Finding the pressure at which HfN (NiAs type) has a given mean nearest-neighbour distance

Find the pressure for which the mean nearest-neighbour distance of HfN (NiAs type) equals 2.2386 Å, within 0.0020 Å. The calculations use LAK and run in VASP. The allowed settings are 0, 5, 10 and 15 GPa. We cannot run a calculation at any other setting.

First, a run at 0 GPa. This gives 2.2767 Å.

The value so far is too high. We know that pressure usually brings the atoms closer together. So the next setting is 5 GPa, on the side this points to. It gives 2.2633 Å.

By a linear estimate, the target is reached at about 14.2 GPa. We take 15 GPa, the nearest setting. The run gives 2.2393 Å.

The result lies within the tolerance. We are done after three runs.